# A search among films with (11-20) faces for a crystal with a given surface energy

Among 10 films with (11-20) faces, we seek one whose surface energy equals 1.04 J/m² within 0.10 J/m², evaluating the candidates one after another with PBE in VASP.

The mean nearest-neighbour distance of each candidate is known from earlier calculations and is listed in the following table.

```
candidate,crystal structure,film,mean nearest-neighbour distance (Å)
GaCuSeS(11-20),P3m1,3.9 Å,2.2860
CaAl2InAs(11-20),P3m1,8.8 Å,2.7315
AgInTe2(11-20),R3m,7.0 Å,2.7588
CoNiAs2(11-20),P-3m1,9.0 Å,2.3319
NiAuSn2(11-20),P-3m1,12.5 Å,2.6273
NbMoCN(11-20),P3m1,4.4 Å,2.0915
SnPbTeS(11-20),R3m,4.4 Å,2.7605
MnFeTe2(11-20),P-3m1,8.3 Å,2.6304
TlBi2(11-20),P6/mmm,11.5 Å,3.2312
ZrHfCN(11-20),P3m1,4.8 Å,2.1277
```

For films with (11-20) faces, earlier results indicate that the surface energy is mostly lower where the mean nearest-neighbour distance is larger, and the search made use of this.

For the first candidate, SnPbTeS(11-20), the calculation gives 0.13 J/m². The result is below the target, so CoNiAs2(11-20), with a smaller mean nearest-neighbour distance of 2.3319 Å, is calculated next and gives 1.00 J/m². Since this result lies within the tolerance, the crystal is the one sought, and no further candidates were needed.